From a set of 16 crystals of space group R3m that contain selenium, a crystal with a formation energy of -0.29 eV/atom, within 0.03 eV/atom, is to be found by successive PBE+D3(BJ) calculations with VASP. For every candidate, the mean atomic mass is already available and is listed below.

| candidate | mean atomic mass (u) |
|---|---|
| Cd5Te3Se2 | 110 |
| Sn4TeSeS6 | 73 |
| Y3InSe3S3 | 71 |
| TiReSe2S2 | 76 |
| BiAs3Te4Se2 | 110 |
| ScBi3Te2Se | 144 |
| HgPbSe2 | 141 |
| GaAuTeSe | 118 |
| LuAgTeSe | 122 |
| InGeSbSe4 | 89 |
| BiSb3Te3Se3 | 119 |
| ScBi2SbSe6 | 106 |
| Hg5Te3Se2 | 154 |
| Ga4TeSeS2 | 69 |
| Al4Se3S | 47 |
| MnBi2Te2Se2 | 127 |

The choice of candidates is guided by earlier results for crystals of space group R3m that contain selenium, in which those with a higher mean atomic mass mostly show a higher formation energy.

A value of -0.15 eV/atom is obtained for HgPbSe2, the first candidate. Since this result is too high, a crystal with a lower mean atomic mass is selected next: MnBi2Te2Se2, with 127 u, which gives -0.30 eV/atom. This crystal is therefore the one sought, and the search was ended after two runs.